Searching among crystals of space group R3m for a crystal with a set effective hole mass

Among 15 crystals of space group R3m, I look for one whose effective hole mass is 0.764 mₑ within 0.040 mₑ. Each candidate gets its own optB88-vdW calculation in CP2K. The table gives the minimum direct gap of each candidate, taken from earlier calculations.

| candidate | minimum direct gap (eV) |
|---|---|
| GeBi2Te4 | 0.386 |
| Al7Sb2P5 | 0.724 |
| GeBiSbTe4 | 0.322 |
| MoTe2 | 0.953 |
| Ge4PbTe2Se3 | 0.765 |
| Cd3PbS4 | 1.279 |
| GeSb2Te2S2 | 0.614 |
| ScInAsCl | 1.590 |
| ScZnAsSe | 1.624 |
| Al6GaAs6P | 1.324 |
| SnBiSbTe4 | 0.353 |
| AlGa4N5 | 1.787 |
| MoSe2 | 1.384 |
| Al3In2As3P2 | 0.636 |
| MoS2 | 1.640 |

In earlier results for crystals of space group R3m, the effective hole mass was mostly larger when the minimum direct gap was larger. This guides the search. First I calculate Al6GaAs6P and get 0.222 mₑ. Below the target. A crystal with a larger minimum direct gap comes next, MoS2 with 1.640 eV, giving 0.762 mₑ. That matches the target of 0.764 mₑ within the tolerance, and I stop after two runs.